The goal here is to find, among 13 films that contain antimony, a crystal with an electron affinity of 2.660 eV, within 0.070 eV. Each candidate is calculated separately with r2SCAN+rVV10 in VASP 6.6.1. Before these calculations, the structures had been relaxed with another method, PBEsol.

We start from the band gap of each candidate, which earlier calculations have already provided:

| candidate | crystal structure | film | band gap (eV) |
|---|---|---|---|
| In2SbP(11-20) | P3m1 | 8.7 Å | 1.374 |
| In2SbAs(110) | – | 9 Å, Sb at the surface | 0.891 |
| In5Sb2P3(110) | – | 10 Å, Sb at the surface | 0.463 |
| Ca2SbCl(11-20) | P3m1 | 11.4 Å | 1.514 |
| GaInSb2(11-20) | P3m1 | 4.5 Å | 1.465 |
| K3Sb(0001) | P6_3/mmc | 21.4 Å | 0.759 |
| GaInSbP(11-20) | P3m1 | 8.4 Å | 1.135 |
| CaMg2Sb2(0001) | P-3m1 | 22.4 Å | 1.389 |
| AlSb(110) | zinc blende | 17.4 Å | 0.833 |
| Ga4SbAsN2(11-20) | – | 7 Å, Sb at the surface | 0.763 |
| Sb4Te3Se3(110) | P-1 | 14.0 Å | 0.483 |
| ZnSnSb2(110) | I-42d | 4.4 Å | 0.633 |
| InSb(110) | – | 9 Å, Sb at the surface | 0.938 |

The choice of candidate is guided by earlier results for films that contain antimony, in which a larger band gap mostly came with a smaller electron affinity.

For In2SbAs(110), the first candidate, the calculated electron affinity is 3.788 eV.

Since the result is above the target, we look for a larger band gap. CaMg2Sb2(0001), at 1.389 eV, gives 2.637 eV.

This crystal is the one we were looking for, so the search ends after two runs.